At which thickness of a film with (010) faces does the mean nearest-neighbour distance of LiSbSe2 (P2_1/m) come to 2.6071 Å, to within 0.0010 Å? Calculations with PBE in the unnamed plane-wave code are used to find out. Permitted settings for the runs: 8.6, 11.5, 14.4 and 17.2 Å.

A first calculation at 14.4 Å yields 2.6298 Å. The result exceeds the target. A second run at 11.5 Å, needed to establish the direction, yields 2.6174 Å. The change was in the right direction but too small. A run further on, at 8.6 Å, yields 2.6071 Å. This is within the tolerance, and the search ends.

For reference, the runs are tabulated below in the order in which they were carried out.

```
thickness (Å),mean nearest-neighbour distance (Å)
14.4,2.6298
11.5,2.6174
8.6,2.6071
```